To find a maximum gap near the Fermi level of 1.842 eV within 0.090 eV among 10 point defects in crystals that contain tin, we calculated the candidates one at a time with PBE in the unnamed plane-wave code. From earlier calculations, the candidates have the following values of change in volume per atom:

```
candidate	crystal structure	defect	change in volume (%)
CdSnF6	R-3	Bi-doped, +3% biaxial strain in the (0001) plane, cell of 32 atoms	1.6
Si7Sn	Pmm2	As-doped, cell of 32 atoms	-1.8
SiSn3C4	P-43m	Ga-doped, cell of 32 atoms	-1.4
Cs2SnI3Br3	Fmm2	Se-doped, cell of 36 atoms	0.6
HfZn2SnO6	R3	Ag-doped, cell of 40 atoms	1.0
KSn2Cl5	I4/mcm	Rb-doped, cell of 32 atoms	1.2
ZnSnO3	R3c	Sb-doped, cell of 40 atoms	1.0
SnPbSeS	R3m	14.3% N	-1.6
Si4SnC5	R3m	Ge-doped, cell of 70 atoms	0.4
SnSiO4	Cmmm	12.5% Ga	1.7
```

The choice is guided by earlier results for point defects in crystals that contain tin, where the maximum gap near the Fermi level is mostly larger when the change in volume per atom is larger.

The first candidate is Ga-doped SiSn3C4, with a maximum gap near the Fermi level of 1.666 eV. That is too low, so next comes a crystal with a larger change in volume per atom: Se-doped Cs2SnI3Br3, at 0.6 %. It gives 0.359 eV. Se-doped Cs2SnI3Br3 didn't behave as the rule of thumb suggests, and the result drifted from the target. Other factors besides the change in volume per atom matter here, and we keep going. Since that is too low, we pick SnSiO4 with 12.5% Ga, whose change in volume per atom is larger at 1.7 %. Its result is 1.789 eV. That fits, so the search stops with this crystal.